At which biaxial strain in the (001) plane does the density of CsMn2P2 (I4/mmm) come to 4.77 g/cm³, within 0.01 g/cm³? We answer this with MACE-MPA-0 runs in MACE. The setup allows runs at -1.6, -0.8, 0, +0.8 and +1.6 % and at no other settings.

At 0 % the calculation returns 4.71 g/cm³. So far the value is too low, and stretching a crystal usually lowers its density. This points to -1.6 % as the next setting. It gives 4.82 g/cm³. The linear estimate from the last two runs points to -0.87 %. We run at -0.8 %, the closest setting we have, and get 4.77 g/cm³. The value is close enough to 4.77 g/cm³, so the search closes after three runs.